We want to find the biaxial strain in the (110) plane at which TaW3 (Pm-3n) has a density of 18.891 g/cm³, give or take 0.040 g/cm³. To find it, we run PET-OMAD-S in UPET. We can only run the calculation at a fixed set of settings, namely -2, -1, 0, +1 and +2 %.

The first run, at 0 %, gives 18.491 g/cm³. The current value is too low. It is known that stretching a crystal usually lowers its density. Following that, the next setting is −1 %, with a result of 18.684 g/cm³.

A linear estimate from the last two points puts the target near −2.1 %. So we go to −2 %, the closest available setting, and get 18.883 g/cm³. Since this is within the tolerance of the target value, there is no need for another run.